At what share of Sc replaced by Al does the volume per atom of Sc3InN4 (Cmmm) reach 11.511 Å³, within 0.100 Å³? Calculations with PBE in Quantum ESPRESSO 7.5 answer this. For this search, the available settings are 0, 33.3, 66.7 and 100 %. Values in between cannot be calculated.

At 100 %, the first run gives 9.659 Å³. Because the first run sat at the end of the range and came out too low, only one side can be searched. 33.3 % is tried next. It yields 11.158 Å³. Right direction, too short a step. We go on to 0 % and get 11.886 Å³. The search ends without a match. Settings 0 % and 33.3 % are neighbours, and 11.511 Å³ falls between their results. Both miss the tolerance. Of the two, 33.3 % comes closest at 11.158 Å³. Linear interpolation puts the target near 17 %.